### Finding the share of Mg replaced by Be at which MgSe (zinc blende) reaches a target lattice parameter a

Here the share of Mg replaced by Be is varied until the lattice parameter a of MgSe (zinc blende) comes to 5.224 Å, allowing 0.040 Å either way. Each run is an SOGGA calculation in VASP 6.6.1. Runs can be set up at 0, 25, 75 and 100 %, but not at any setting other than these.

At 0 % the result is 5.925 Å. The first run used a setting at one end of the range, and its value came out too high. That leaves only the settings on one side, so the next run uses 25 %. It gives 5.722 Å. Drawing a straight line through the last two points puts the target near 86 %. I used 75 %, the closest available setting, and got 5.332 Å. Fitting a straight line to the last two runs gives roughly 89 %. Taking the nearest available setting, 100 %, the result is 5.120 Å. No setting hits the target. The target of 5.224 Å lies between the results for 75 % and 100 %, which are neighbouring settings, but neither result is within tolerance. The closest is 100 %, with 5.120 Å. A straight line between the two results reaches the target at about 88 %.